Calculations with PBE in FLEUR are used to determine the biaxial strain in the (110) plane at which the band gap of SnO2 (P4_2/mnm) equals 1.241 eV, within a tolerance of 0.040 eV. Structural relaxation was carried out beforehand, with PBEsol. Runs are available at -1.2, 0, +1.2 and +2.4 % and at no other settings.

The first run, at 0 %, gives 1.016 eV. Too low so far. To find out which way the value moves, we try +1.2 % and obtain 0.782 eV.

The last two runs suggest, by a linear estimate, a setting of about -1.2 %. The closest one available is -1.2 %, and it yields 1.252 eV. This result lies within the tolerance of the target, and the search ends here.